We searched for the strain along [001] under uniaxial stress at which WSi2 (I4/mmm) had a volume per atom of 13.41 Å³, allowing a deviation of 0.02 Å³. All runs used PBE in CP2K. We could only run calculations at -3.6, -2.4, -1.2 and 0 %, so we limited the search to these settings.

Our first run was at 0 %. It gave 13.63 Å³. We were too high at this stage. Since stretching a crystal usually gives it more volume, we moved to −2.4 %, on the side that should correct this. That run gave 13.42 Å³. Since this was close enough to the target of 13.41 Å³, no further runs were needed.